Screening crystals of two elements for a given transverse speed of sound

I looked for a crystal among 11 crystals of two elements with a transverse speed of sound of 2.114 km/s, within 0.060 km/s, calculating the transverse speed of sound for one candidate at a time with SCAN in VASP.

For reference, the candidates and their volume per atom, known from earlier calculations, are:

| candidate | volume per atom (Å³) |
|---|---|
| AlAs (zinc blende) | 22.8 |
| CaPd (CsCl type) | 21.4 |
| ZnO (zinc blende) | 11.8 |
| HfRu (CsCl type) | 16.4 |
| RbF (rock salt) | 22.1 |
| SnTe (rock salt) | 31.9 |
| AlPd (CsCl type) | 13.9 |
| HfO2 (P4_2/mnm) | 12.3 |
| InAs (zinc blende) | 28.2 |
| SnSe (rock salt) | 27.0 |
| ScAg (CsCl type) | 19.5 |

To choose among the candidates, I relied on earlier results for crystals of two elements: in these, the transverse speed of sound is mostly lower where the volume per atom is larger.

The transverse speed of sound of SnSe, the first candidate, is 2.300 km/s. Because this is too high, I picked InAs next, with a larger volume per atom (28.2 Å³). The calculation yields 2.161 km/s. With this result, the crystal meets the target value 2.114 km/s, and no further candidates were needed.